Searching among indium-doped crystals for a chosen substitution energy

Among 8 indium-doped crystals, we look for one whose substitution energy is 3.790 eV, to within 0.200 eV. Each candidate is calculated separately with r2SCAN+rVV10, using VASP.

The table below summarizes the distance to the site's neighbours of each candidate, taken from earlier calculations.

```
candidate	crystal structure	defect	mean distance to neighbours (Å)
Pb2Bi2Te5	P-3m1	In-doped, cell of 36 atoms	2.890
Nb2WMoS8	Pmm2	In-doped, cell of 24 atoms	2.572
NbWTe2S2	P-6m2	In-doped, cell of 24 atoms	2.630
Ge2Sn2Te3Se	Pm	In-doped, cell of 32 atoms	3.285
TiMoTe2S2	P-6m2	In-doped, cell of 24 atoms	2.642
Pt4Se7S	Pm	In-doped, cell of 24 atoms	2.688
SnSb2Te2Se2	R3m	In-doped, cell of 28 atoms	2.754
SnTeSe	–	In-doped, sheet, cell of 24 atoms	2.866
```

In earlier results for indium-doped crystals, crystals whose distance to the site's neighbours is larger mostly have a substitution energy that is lower. This gives us a reasonable order in which to try the candidates. The calculation for In-doped TiMoTe2S2 comes first and gives 2.862 eV. The result is below the target. We therefore choose a candidate with a smaller distance to the site's neighbours, namely In-doped Nb2WMoS8 at 2.572 Å, and obtain 4.193 eV. From a linear estimate based on the last two runs, the target should lie at a distance to the site's neighbours near 2.593 Å. The closest candidate left is In-doped NbWTe2S2, with 2.630 Å. Its result is 2.882 eV. At this point the search has found no crystal that fits. The wanted distance to the site's neighbours should lie between 2.572 Å and 2.630 Å, as the results and the guiding rule indicate, and no candidate left to try lies in that range. Across three runs, the closest value was 4.193 eV, for In-doped Nb2WMoS8.